# Finding the isotropic strain that gives Li2Se (antifluorite) the wanted width of the top valence band

For Li2Se (antifluorite), we search for the isotropic strain that gives a width of the top valence band of 1.85 eV, with a tolerance of 0.02 eV. The calculations use PBEsol in the unnamed plane-wave code. You can pick from -3, -2.5, -2, -1.5, -1, -0.5, 0, +1, +1.5, +2 and +3 %, and no other settings are possible for the runs.

At +1 %, our first calculation gives 1.78 eV. The value is below the target, but from a single run we cannot tell the direction. A second run at −0.5 % gives 1.91 eV. A straight line through the last two runs reaches the target at about +0.19 %. The nearest setting available is 0 %, which gives 1.86 eV. That is close enough to 1.85 eV, and the search ends after three runs.